Calculations with VASP 6.6.1 at the rev-vdW-DF2 level are employed to determine the pressure at which the density of AlPd3Pb2Br2 (Imm2) equals 7.804 g/cm³ within 0.050 g/cm³. Only the settings 0, 1.5, 3 and 4.5 GPa are accessible to the calculations, which restricts the comparison to these points.

A calculation at 4.5 GPa provides the starting value of 8.787 g/cm³. The result so far was too high, and since pressure raises the density, the next run used 1.5 GPa, which gave 8.234 g/cm³. A linear estimate based on the two latest runs gives roughly -0.8 GPa, and the calculation at the closest available setting, 0 GPa, returns 7.832 g/cm³. Since this meets the target of 7.804 g/cm³ within the tolerance, the search ended here, having required three runs in all.